# Dependence of the band gap of ZnSiN2 (P3m1) on the biaxial strain in the (10-10) plane and search for a target value

Calculations with GLLB-SC, performed in GPAW, are used to find the biaxial strain in the (10-10) plane that brings the band gap of ZnSiN2 (P3m1) to 1.78 eV within 0.02 eV. The geometries were not relaxed in these calculations but had been optimized earlier with PBEsol. The set of settings for which runs are possible is limited to -1, 0, +1 and +2 %.

The search is started at 0 %, which yields 1.94 eV.

This value is too high. Since a single run does not show in which direction the setting must be changed, a second calculation is performed at +1 %, which gives 1.79 eV.

The result therefore agrees with the target of 1.78 eV within the tolerance, so no further runs were made. In total, two runs were required.